### Effect of pressure on the product of resistivity and mean free path of Ag (fcc)

At which pressure does the product of resistivity and mean free path of Ag (fcc) reach 8.38 ×10⁻¹⁶ Ω m², within 0.01 ×10⁻¹⁶ Ω m²? Calculations with PBE+D3(BJ) in VASP 6.6.1 answer this question. At present, runs can be set up at 0, 1.5, 3, 4.5 and 6 GPa only.

Starting at 3 GPa, the calculation yields 8.26 ×10⁻¹⁶ Ω m². Too low so far. A single run cannot show the direction, so the next run is at 4.5 GPa, which gives 8.21 ×10⁻¹⁶ Ω m². According to a straight line through the last two runs, about -0.6 GPa should meet the target. The run at 0 GPa, the closest setting, gives 8.38 ×10⁻¹⁶ Ω m². This lies within the tolerance, and the search ends here.